### Target lattice parameter a for CsAu (CsCl type): a search over share of Cs replaced by K

At which share of Cs replaced by K does the lattice parameter a of CsAu (CsCl type) come to 4.0362 Å, within 0.0200 Å? Calculations with MS2, run in VASP 6.6.1, are used to settle this. The available settings are 0, 25, 50, 75 and 100 %, and runs at any other setting are not possible.

At 50 %, the starting point, the result is 4.1126 Å. The value lies above the target. Since one run alone does not reveal the direction, a second run is made at 25 %, which gives 4.1919 Å. A linear estimate based on the last two runs gives about 74 %, and the run at the nearest available setting, 75 %, results in 4.0246 Å. The value is close enough to the target, and the workflow ends the search at this point.